Search among crystals that contain tungsten for a target density of states near the Fermi level

Calculations with LDA in FLEUR are made for one candidate at a time to find which of 15 crystals that contain tungsten has a density of states near the Fermi level of 0.545 states/eV per atom to within 0.040 states/eV per atom. Structures used here come from an earlier relaxation with r2SCAN.

Candidates and their known mean atomic masses:

\begin{tabular}{lrr}
\hline
candidate & structure & mean atomic mass (u) \\
\hline
TiTa2W3 & P2/m & 160 \\
PtRhW6 & P4/mmm & 175 \\
RhW & Pmma & 143 \\
TaWN2 & P4/mmm & 98 \\
ZrTiW2C4 & C2/m & 69 \\
W2Si3Ge & Cm & 87 \\
HfWSi & Ima2 & 130 \\
PtRuW2 & Pmm2 & 166 \\
TaRu6W & P4/mmm & 121 \\
VWCN & R3m & 65 \\
CdWN2 & P6\_3/mmc & 81 \\
WMo2Si5Ge & Cm & 65 \\
TaW5Mo2 & I4/mmm & 162 \\
Ta2W3C5 & P-6m2 & 97 \\
VW2Si4Ge2 & C2/m & 75 \\
\hline
\end{tabular}

Earlier results for crystals that contain tungsten show that those with a higher mean atomic mass mostly have a higher density of states near the Fermi level. This guides the choice of candidates. First candidate: PtRhW6. Calculated density of states near the Fermi level: 0.893 states/eV per atom. The result is too high. TaRu6W, with a lower mean atomic mass (121 u), follows and gives 1.041 states/eV per atom. TaRu6W deviates from the expected trend: its value moved away from the target. Mean atomic mass alone does not determine the outcome. Continuing. Since the result is above target, VWCN is chosen for its lower mean atomic mass of 65 u. It gives 0.440 states/eV per atom. By a linear estimate the target corresponds to a mean atomic mass of about 75 u. The nearest remaining candidate, VW2Si4Ge2 (75 u), gives 0.323 states/eV per atom. Contrary to the guiding rule, VW2Si4Ge2 is further from the target. Other factors besides mean atomic mass are involved, and the search goes on. Since the result is below target, Ta2W3C5 is chosen for its higher mean atomic mass of 97 u. It gives 0.423 states/eV per atom. Too low. Moving to a higher mean atomic mass, TaWN2 (98 u) is calculated and yields 0.543 states/eV per atom. That matches the target of 0.545 states/eV per atom, so this crystal is the one sought. The search is complete after six runs.